## The biaxial strain in the (001) plane at which Cs2Au2Br5Cl (Fmm2) reaches the wanted band gap

Our aim was to tune the biaxial strain in the (001) plane until the band gap of Cs2Au2Br5Cl (Fmm2) came within 0.030 eV of 0.697 eV. All runs were done in VASP 6.6.1 with PBE. Our choice was restricted to the settings we could actually run, which were -1.5, 0, +1.5 and +3 %.

We started at 0 % and got 0.793 eV.

Since this is too high and we do not yet know which way the value changes, we also ran −1.5 %, which gives 0.638 eV.

In the end no setting worked. The settings −1.5 % and 0 % are neighbours, and 0.697 eV falls between their results, yet both miss the tolerance. The nearest is −1.5 %, giving 0.638 eV, and a linear interpolation puts the target at roughly −0.9 %.